The aim is to find, among 11 crystals that contain arsenic, one with a maximum zone-centre phonon frequency without LO shift of 258.62 cm⁻¹, give or take 20.00 cm⁻¹. Candidates are calculated one by one with PBEsol in SIESTA 5.4.2.

Here is the mean nearest-neighbour distance for each candidate, taken from earlier calculations.

| candidate | structure | mean nearest-neighbour distance (Å) |
|---|---|---|
| MgGeAs2 | I-42d | 2.5064 |
| AlAs | zinc blende | 2.4727 |
| SrBiAsO6 | P312 | 1.9936 |
| Ga2SbAs2P | Imm2 | 2.4742 |
| YAs | rock salt | 2.8808 |
| Ga2AsP | P-4m2 | 2.4026 |
| NaAs | P4/mmm | 2.9751 |
| InBSbAs | Pmm2 | 2.2943 |
| InAs | zinc blende | 2.6538 |
| WAs2 | P6_3/mmc | 2.4823 |
| CaLiAs | P-6m2 | 2.6917 |

In earlier results for crystals that contain arsenic, a lower maximum zone-centre phonon frequency without LO shift mostly came with a larger mean nearest-neighbour distance, so the mean nearest-neighbour distance serves as a guide.

1. Candidate one is Ga2AsP, and it gives 346.92 cm⁻¹.
2. Too high, so the next pick has a larger mean nearest-neighbour distance. That is MgGeAs2, at 2.5064 Å, and it comes out at 294.21 cm⁻¹.
3. Joining the last two results with a straight line suggests a mean nearest-neighbour distance near 2.5765 Å. Among those left, InAs is nearest with 2.6538 Å. It comes out at 215.05 cm⁻¹.

Result: no crystal found. The expected mean nearest-neighbour distance is somewhere between 2.5064 Å and 2.6538 Å, going by the data so far and the rule used to pick candidates. No untried candidate lies in that interval. For reference, the closest value came from MgGeAs2: 294.21 cm⁻¹.